Question: at which share of Ga replaced by In does the lattice parameter a of AgGaS2 (I-42d) come to 5.778 Å, within 0.002 Å? I answer it with HSE06 calculations in the unnamed code. Only 0, 6.25, 10 and 25 % can be computed, so I stay with those.

The first run, at 10 %, gives 5.783 Å. The result is too high. With only one point I do not know which way to move, so I run 25 %: 5.806 Å.

A linear estimate gives about 6.7 %. I take 6.25 %, the nearest setting, and get 5.779 Å. That meets the target of 5.778 Å, and I end the search.